The task is to find the biaxial strain in the (010) plane at which BaTi2PbO6 (Pmm2) has a minimum direct gap of 3.476 eV, to within 0.006 eV. The calculations use HSE06 in VASP 6.6.1. Before these calculations, the structures had been relaxed with PBEsol, which is not the method used for the values here. Only -1.6, -0.8, 0, +0.8 and +1.6 % can be chosen as settings for a run.

The first run, at 0 %, gives 3.421 eV. That is too low, and from a single run we cannot tell which way to go. A second run at +0.8 % gives 3.449 eV.

Fitting a straight line through the last two results gives about +1.57 %. The next run is at +1.6 %, as close as we can get, and it gives 3.478 eV. This matches the target of 3.476 eV within the tolerance, so the search stops after three runs.

Here are the runs from this section once more, in the order in which they were done.

```json
[
  {"strain (%)": 0, "minimum direct gap (eV)": 3.421},
  {"strain (%)": 0.8, "minimum direct gap (eV)": 3.449},
  {"strain (%)": 1.6, "minimum direct gap (eV)": 3.478}
]
```